### Which share of Hf replaced by Nb brings the volume per atom of Zr2Hf3N5 (C2/m) to a set value?

At which share of Hf replaced by Nb does the volume per atom of Zr2Hf3N5 (C2/m) reach 11.52 Å³, within 0.03 Å³? You answer this with PBE calculations in VASP 6.6.1. For this task, you pick your runs from 0, 33.3, 66.7 and 100 % and from nothing else.

A first calculation at 33.3 % gives 11.70 Å³. The value is above the target. A single run gives no direction, so you try 100 % next and get 11.32 Å³. A straight line through the two latest points meets the target at roughly 65 %. At 66.7 %, the nearest setting, the result is 11.52 Å³. This lies within the tolerance, so the search stops.